Among 11 films with (100) faces that contain nickel, we look for a net spin moment per atom of 1.223 μB within 0.050 μB, running PBE calculations in VASP 6.6.1 for one candidate at a time. The table shows the mean nearest-neighbour distance of every candidate, taken from earlier calculations.

| candidate | crystal structure | film | mean nearest-neighbour distance (Å) |
|---|---|---|---|
| AlCo3Ni2Ir2(100) | – | 10 Å, Al at the surface | 2.4719 |
| Fe2Ni3(100) | C2/m | 3.6 Å | 2.4087 |
| NiCuAuPt3(100) | – | 9 Å, Ni at the surface | 2.5591 |
| Ni5Pt(100) | Cmmm | 3.6 Å | 2.4170 |
| FeNi3(100) | Pmmn | 6.1 Å | 2.4617 |
| Fe3Ni2Pt(100) | Cmmm | 7.3 Å | 2.4841 |
| FeNi(100) | P4/nmm | 6.2 Å | 2.4132 |
| CoNi3Pt2(100) | C2/m | 12.8 Å | 2.5377 |
| MnFeNi2(100) | I-4m2 | 3.6 Å | 2.3919 |
| Fe2CoNi2(100) | – | 7 Å, Co at the surface | 2.4313 |
| Ni2Rh3(100) | C2/m | 7.5 Å | 2.5379 |

The choice follows a trend from earlier results for films with (100) faces that contain nickel: where the mean nearest-neighbour distance is larger, the net spin moment per atom is mostly smaller.

First we calculate FeNi(100) and obtain 1.724 μB.

The result is too high, so we move to a crystal with a larger mean nearest-neighbour distance: FeNi3(100), with 2.4617 Å. It gives 1.209 μB.

This is the crystal in question, and the search ends after two runs.